## On the share of N replaced by C required for a chosen lattice parameter a in Ta5NbN3 (Cm)

This study identifies, by calculation, the share of N replaced by C required for the lattice parameter a of Ta5NbN3 (Cm) to equal 5.30 Å within 0.01 Å. All runs use PBE as implemented in the unnamed code. The settings considered here are limited to 0, 33.3, 66.7 and 100 %.

The first calculation, at 100 %, gives 5.42 Å.

The starting setting lay at the end of the available range and produced a value that was too high. Only settings on one side are thus admissible, and 66.7 %, tested next, gives 5.38 Å.

A linear estimate based on the last two runs places the target near 0 %. The closest setting available is 0 %, which yields 5.31 Å.

As this matches 5.30 Å within the tolerance, the procedure is complete after three runs.